It is to be found which of 10 crystals that contain indium reaches a minimum direct gap of 2.42 eV to within 0.10 eV. For this, HSE06 calculations in VASP are run on one candidate at a time. The crystal structures had been relaxed with PBEsol before these calculations were made. The mean atomic mass of each candidate is already known and is listed below.

| candidate | structure | mean atomic mass (u) |
|---|---|---|
| AlIn2Sb3 | I-4m2 | 104 |
| ScAlInN3 | P3m1 | 38 |
| Al2In3Sb5 | I-4m2 | 101 |
| ScIn3O6 | Cm | 49 |
| In7As6P | R3 | 92 |
| In2CdS4 | spinel | 67 |
| In4SbP3 | P-43m | 84 |
| Al2InSb2As | I-4m2 | 81 |
| Sc2GaInO6 | P-6m2 | 37 |
| K4TaInCl12 | R-3m | 49 |

Earlier results for crystals that contain indium show that those with a higher mean atomic mass mostly have a smaller minimum direct gap. This trend is used to guide the choice of candidates.

A first calculation was made for ScIn3O6, giving 3.50 eV. The last result lies above the target, which points to a crystal with a higher mean atomic mass. In2CdS4, at 67 u, produces 2.54 eV. That is too high, so the next candidate should have a higher mean atomic mass: Al2InSb2As, with a mean atomic mass of 81 u. It gives 1.15 eV. The search has been concluded without a match. On the basis of the results obtained so far and the rule used to guide the search, the wanted crystal is expected to have a mean atomic mass between 67 u and 81 u, but none of the untried candidates falls in that range. The closest result, 2.54 eV, was obtained for In2CdS4.